Finding the biaxial strain in the (001) plane that gives Ag2S (Cmcm) a wanted band gap

The question here concerns Ag2S (Cmcm): what biaxial strain in the (001) plane brings its band gap to 0.949 eV, give or take 0.007 eV? Calculations with PBEsol, carried out in Quantum ESPRESSO 7.5, provide the answer. The calculations, however, can only be carried out at -2.4, -1.6, -0.8 and 0 %, and at no other settings.

We begin at -2.4 %, where the calculation yields 1.080 eV. The first run already used a setting at one end of the available range, and its value came out too high. Only settings on one side of it are therefore left to try, so the search moves on to -1.6 %, which gives 1.032 eV.

Drawing a straight line through the two latest results, we expect the target near -0.22 %. We therefore run at 0 %, the closest setting available, and obtain 0.949 eV. This lies within the tolerance of the target, so the search ends here.